Finding the pressure that gives NbN (WC type) the wanted mean nearest-neighbour distance

We want the pressure at which NbN (WC type) has a mean nearest-neighbour distance of 2.2134 Å, within 0.0010 Å. The calculations for this are done with PET-OMAD-S in UPET. We can only run the calculations at the following settings: 0, 3, 6, 9 and 12 GPa. Values in between are not available.

Our first run is at 0 GPa. It gives 2.2172 Å. So far the value is too high. Here some physics helps: pressure usually brings the atoms closer together. Following that, we try 6 GPa and get 2.2031 Å. The linear estimate from the last two runs is about 1.6 GPa. The closest setting we can use is 3 GPa, which gives 2.2100 Å. Between 0 GPa and 3 GPa there are no other settings to try, and the target of 2.2134 Å falls between their results. Neither result is within the tolerance, though. The best we have is 3 GPa, at 2.2100 Å. A straight-line estimate puts the target at about 1.6 GPa.